Calculations with PBEsol in the unnamed code are used to find a shear strain between [010] and [001] for Ga (Cmce). At that setting, the product of resistivity and mean free path should equal 16.011 ×10⁻¹⁶ Ω m² within 0.009 ×10⁻¹⁶ Ω m². Only the settings 0, +1.8, +3.6 and +5.4 % can be computed. Values between them are not available.

We begin at 0 %. The result is 15.737 ×10⁻¹⁶ Ω m². The value from the first run is too low. That run used the outermost setting, so nothing lies further in that direction. We therefore turn to +1.8 %, and obtain 15.983 ×10⁻¹⁶ Ω m². Progress was made, but not enough. Moving further, to +3.6 %, we obtain 16.028 ×10⁻¹⁶ Ω m². The settings +1.8 % and +3.6 % are neighbours, and the target of 16.011 ×10⁻¹⁶ Ω m² lies between their results. Neither result is within the tolerance. The closest is +3.6 %, with 16.028 ×10⁻¹⁶ Ω m². A straight line between the two results reaches the target at about +2.9 %.